Screening of sheets that contain vanadium for net spin moment per atom

The search seeks, among 13 sheets that contain vanadium, one with a net spin moment per atom of 0.686 μB to within 0.030 μB, calculating each candidate in turn with PBE in the unnamed plane-wave code. From earlier calculations, the candidates have the following mean nearest-neighbour distances.

| candidate | mean nearest-neighbour distance (Å) |
|---|---|
| VS2 | 2.36 |
| HfVSiGeTe8 | 2.69 |
| VBiTe3 | 2.89 |
| V2Br3F3 | 2.20 |
| V2Br3ClF2 | 2.24 |
| V2Br3Cl3 | 2.44 |
| VClO | 2.09 |
| TaVMo2Se8 | 2.53 |
| V3CrCl4O4 | 2.10 |
| VWSe2S2 | 2.42 |
| V2Br3Cl2F | 2.28 |
| VCrCl2O2 | 2.10 |
| VCr3Cl4O4 | 2.10 |

Among sheets that contain vanadium, a larger mean nearest-neighbour distance has mostly gone with a smaller net spin moment per atom in earlier results. The choice of candidates follows this rule.

1. The first candidate, V2Br3F3, gives a net spin moment per atom of 0.500 μB.
2. To raise the result, VClO, with a smaller mean nearest-neighbour distance of 2.09 Å, is calculated next: 0.667 μB.

This meets the target of 0.686 μB within the tolerance, so the crystal is the one looked for.